Searching crystals of space group Cmmm that contain oxygen for a chosen maximum zone-centre phonon frequency without LO shift

We have 14 crystals of space group Cmmm that contain oxygen and want one with a maximum zone-centre phonon frequency without LO shift of 689.8 cm⁻¹, give or take 10.0 cm⁻¹. Each candidate gets its own PET-MAD-S 1.6 calculation in UPET 0.3.1.

Earlier work has calculated the mean nearest-neighbour distance for all candidates. The table lists them.

```
candidate  mean nearest-neighbour distance (Å)
TiSiO4                                    1.82
W2TeO9                                    1.90
TiGeO4                                    1.90
ZrSiO4                                    1.84
BiSbO4                                    2.05
ReMoO6                                    1.87
HfSiO4                                    1.84
NbWO4                                     1.99
BiVO4                                     1.94
WSiO4                                     1.81
TiSeO4                                    1.98
SiGeO4                                    1.80
InWO4                                     1.98
CrW2O9                                    1.85
```

For crystals of space group Cmmm that contain oxygen, earlier results link the two properties in opposite directions: where the mean nearest-neighbour distance is larger, the maximum zone-centre phonon frequency without LO shift is mostly lower. That pattern steers the search.

1. The first candidate is ReMoO6, and its maximum zone-centre phonon frequency without LO shift comes out at 922.0 cm⁻¹.
2. To bring the value down, we try NbWO4, with a mean nearest-neighbour distance of 1.99 Å, which is larger. It returns 712.8 cm⁻¹.
3. Since the value lies above the target, we choose BiSbO4 for its larger mean nearest-neighbour distance, 2.05 Å. Its result is 695.8 cm⁻¹.

This crystal fits the target, and the search finishes after three runs.